Which of 12 crystals that contain zinc has a band gap of 2.011 eV, within 0.090 eV? We calculate the band gap one candidate at a time with PW91 in SIESTA 5.4.2. Before these calculations, all structures were relaxed with a different method, PBEsol.

The mean atomic masses of the candidates, known in advance, are:

```
candidate	structure	mean atomic mass (u)
Mn6ZnGeC2	P4/mmm	49.17
Zn8TeS7	P3m1	54.69
ScZnInO4	R3m	41.31
Na2Zn2SeC	P4mm	44.62
Mg4ZnO5	I4/mmm	24.26
Zn2Pb2As3P	R3m	100.11
Mg2Zn3Se2S3	R3m	49.89
Zn3CrAs2Cl2	Cmm2	58.61
ZnCd4O5	R-3m	59.50
MnZnS2	Cm	46.11
MgZnO2	Pmn2_1	30.42
ZnFe4GeO8	F-43m	34.96
```

The choice is guided by earlier results for crystals that contain zinc: where the mean atomic mass is higher, the band gap is mostly smaller. The calculation for Zn3CrAs2Cl2, the first candidate, yields a band gap of 0.000 eV. Since the value is below the target, we turn to Mg4ZnO5, with a lower mean atomic mass of 24.26 u. It returns 2.889 eV. The straight line through the last two results reaches the target at a mean atomic mass of about 34.70 u. Next is ZnFe4GeO8, whose mean atomic mass of 34.96 u is nearest, and the result is 0.000 eV. Linear estimate from the last two results: a mean atomic mass of about 27.51 u. The nearest remaining candidate, MgZnO2 at 30.42 u, gives 2.011 eV. With this, the crystal that was looked for is found.